Calculations with MACE-MPA-0 in MACE 0.3.16 are used to identify which of 11 crystals that contain gallium has a maximum zone-centre phonon frequency without LO shift of 654.9 cm⁻¹, to within 20.0 cm⁻¹. They are done one candidate at a time. Values of the bulk modulus from earlier calculations are available for all candidates and are listed below.

\begin{tabular}{lrr}
\hline
candidate & structure & bulk modulus (GPa) \\
\hline
Li4GaIn2Sb & R-3m & 30 \\
Y2GaInN4 & Pm & 100 \\
Y4GaAgHg2 & R-3m & 62 \\
ScGaBi2O6 & R-3 & 96 \\
Cs2GaAgCl6 & P-3m1 & 11 \\
YScGa2O6 & R3 & 162 \\
Ga2CdO4 & R3m & 118 \\
TiMnGa2 & Pmmm & 114 \\
NdGaGe & P-6m2 & 71 \\
Ga3In2As5 & Imm2 & 56 \\
Al2GaSb2As & Imm2 & 54 \\
\hline
\end{tabular}

Earlier results for crystals that contain gallium show that those with a higher bulk modulus mostly have a higher maximum zone-centre phonon frequency without LO shift. This guides the choice of the next candidate.

For Y4GaAgHg2, taken first, the result is 127.5 cm⁻¹. Too low. We move to a higher bulk modulus and take YScGa2O6, whose bulk modulus is 162 GPa. The result is 635.4 cm⁻¹. This agrees with the target of 654.9 cm⁻¹ within the tolerance, which identifies the crystal sought after two runs.